The task is to find, among 13 crystals that contain cadmium, a crystal with a formation energy of -0.6423 eV/atom, within 0.0500 eV/atom. Candidates are calculated one at a time with rVV10 in VASP 6.6.1.

Previously calculated values of volume per atom are as follows.

```json
[
  {"candidate": "CdS", "structure": "P3_221", "volume per atom (Å³)": 22.59},
  {"candidate": "CdAuSb3", "structure": "I4mm", "volume per atom (Å³)": 27.71},
  {"candidate": "CdSnS2", "structure": "P4mm", "volume per atom (Å³)": 25.65},
  {"candidate": "Cd4Te2SeS", "structure": "Pmm2", "volume per atom (Å³)": 27.12},
  {"candidate": "CdPdSb3", "structure": "I4mm", "volume per atom (Å³)": 25.62},
  {"candidate": "MgCd3Cu2O6", "structure": "P4mm", "volume per atom (Å³)": 14.11},
  {"candidate": "Cd2TeSe", "structure": "P4mm", "volume per atom (Å³)": 28.61},
  {"candidate": "Cd4TeSeS2", "structure": "P4mm", "volume per atom (Å³)": 25.51},
  {"candidate": "CdPbSe2", "structure": "P4/mmm", "volume per atom (Å³)": 27.55},
  {"candidate": "CdCu2SnO4", "structure": "P4mm", "volume per atom (Å³)": 14.60},
  {"candidate": "CdSnO2", "structure": "P4/nmm", "volume per atom (Å³)": 17.11},
  {"candidate": "Zn3CdO4", "structure": "R-3m", "volume per atom (Å³)": 11.17},
  {"candidate": "CdSnSe2", "structure": "P4/mmm", "volume per atom (Å³)": 26.34}
]
```

Earlier results for crystals that contain cadmium show that a larger volume per atom mostly comes with a higher formation energy. This trend guides the choice of candidates.

Candidate 1 is CdCu2SnO4, and the result is -0.8079 eV/atom. This is below the target, so the next candidate has a larger volume per atom: CdS, with a volume per atom of 22.59 Å³. It gives -0.6344 eV/atom. This lies inside the tolerance, which identifies this crystal as the one sought.